Selecting from crystals that contain silicon by minimum direct gap

We look among 12 crystals that contain silicon for one with a minimum direct gap of 0.51 eV, within 0.08 eV. The minimum direct gap is calculated for one candidate at a time, with PBE in GPAW.

Known values of mean nearest-neighbour distance from earlier calculations:

```
candidate	structure	mean nearest-neighbour distance (Å)
SiSn6O8	P6_3mc	1.96
SiGe5N8	R-3m	1.93
CrSi2	P6_222	2.48
SiGeSnO6	P2	1.71
Si2Sn	Imm2	2.46
Ca3SiSe	P3m1	2.97
Si4GePbN8	R3m	1.90
MgSiP2	Pna2_1	2.33
Si3SnS8	C2	2.17
Li3SiC2	Imm2	1.87
MgZnSiGeO6	R3	1.87
HfSi7C8	Pm	1.91
```

In earlier results for crystals that contain silicon, a smaller minimum direct gap mostly comes with a larger mean nearest-neighbour distance. Candidates are chosen with this in mind.

A first calculation, for SiGeSnO6, gives 2.74 eV.

Too high, so a crystal with a larger mean nearest-neighbour distance is tried: CrSi2, at 2.48 Å, which gives 0.51 eV.

It meets the target within the tolerance. The search ends after two runs.